The task: among 12 crystals of two elements, find one with a minimum direct gap of 1.582 eV, within 0.200 eV. Each candidate takes an N12 calculation in VASP, run one after another.

The table below lists the volume per atom of every candidate, taken from earlier calculations.

```
candidate          volume per atom (Å³)
Ga3Ru (P4_2/mnm)                 17.223
ZrO2 (fluorite)                  10.712
Na2O (rutile)                    16.346
SrS2 (Immm)                      25.826
PtN2 (Pa-3)                       9.152
PbSe (rock salt)                 28.991
Ga3Os (P4_2/mnm)                 17.425
SrO (zinc blende)                21.304
CaS2 (Immm)                      22.602
FeSi (P2_13)                     10.877
AlN (rock salt)                   8.024
AlN (NiAs type)                   8.190
```

For crystals of two elements, earlier results suggest that the minimum direct gap is mostly smaller when the volume per atom is larger. We let this guide the search.

The calculation for AlN (rock salt), the first candidate, gives 5.982 eV.

Too high. We pick a crystal with a larger volume per atom, CaS2 (22.602 Å³), and get 1.785 eV.

This lies above the target. A crystal with a larger volume per atom comes next, namely SrS2 (25.826 Å³), and the result is 1.704 eV.

This is the crystal we were looking for.